At which thickness of a film with (11-20) faces does GaAlAs2 (R3m) attain a band gap of 0.71 eV (tolerance 0.01 eV)? This is addressed with PBEsol calculations performed in the unnamed code. Calculations are available only at the following settings: 6, 10, 14 and 18 Å.

The first run, at 18 Å, gives 0.81 eV.

An extreme setting was tried first. Its result was too high, which leaves only the settings on one side of it. Of these, 14 Å is run next and gives 0.71 eV. This lies within the tolerance, and the search ends.